Among 9 crystals that contain boron, the aim is one with a longitudinal speed of sound of 8.1 km/s, give or take 0.2 km/s. The longitudinal speed of sound is calculated with LDA in GPAW for one candidate after another. Known values of mean atomic mass for all candidates are collected below.

| candidate | structure | mean atomic mass (u) |
|---|---|---|
| InB3P4 | I-42m | 33.89 |
| LuBSe3 | R-3c | 84.54 |
| ScB2 | P6/mmm | 22.19 |
| GaB2SbAs2 | P3m1 | 60.49 |
| InBPN | P3m1 | 42.65 |
| In2BAsP2 | I-4m2 | 62.89 |
| ScB2C2 | P4/mbm | 18.12 |
| AlGaBAs3 | P3m1 | 55.38 |
| B2PN | R3m | 16.65 |

Among crystals that contain boron, a higher mean atomic mass has mostly gone together with a lower longitudinal speed of sound in earlier results, and that pattern guides the search. To begin, LuBSe3 is calculated. Its longitudinal speed of sound is 4.0 km/s. To bring the value up, a crystal with a lower mean atomic mass is chosen: AlGaBAs3, at 55.38 u. It gives 5.7 km/s. Since the value is below the target, InB3P4 follows, its mean atomic mass of 33.89 u being lower. It returns 8.1 km/s. That matches the target of 8.1 km/s, so this crystal is the one sought.